The aim was to find the thickness of a film with (001) faces at which the band gap of MgO (rock salt) reached 3.648 eV, within 0.010 eV. This was determined by calculations with PBE in GPAW. Only the settings 4.2, 8.5, 12.7 and 17 Å were open to calculation.

At 12.7 Å, the starting point, the result was 3.614 eV. The result fell short of the target, but one run alone did not indicate the direction. A second run at 8.5 Å gave 3.531 eV. The last step had gone the wrong way, so the next run was made on the other side, at 17 Å. It gave 3.644 eV. At 17 Å the value of 3.644 eV met the target, and the search ended after three runs.